The question for MoSeS (R3m) is at which biaxial strain in the (0001) plane its mean nearest-neighbour distance reaches 2.436 Å, within 0.001 Å. We are answering it with MACE-MPA-0+D3(BJ) calculations in MACE 0.3.16. Only -3, -2, -1 and 0 % are open to us as settings for the runs.

First up is the run at 0 %, which gives 2.452 Å.

So far the result is too high. Since stretching a crystal usually moves its atoms apart, we moved to -2 % next, and that gave 2.441 Å.

A linear estimate from the last two runs points to about -2.9 %. The nearest available setting is -3 %, and it gives 2.436 Å.

That result falls inside the tolerance, which completes the search.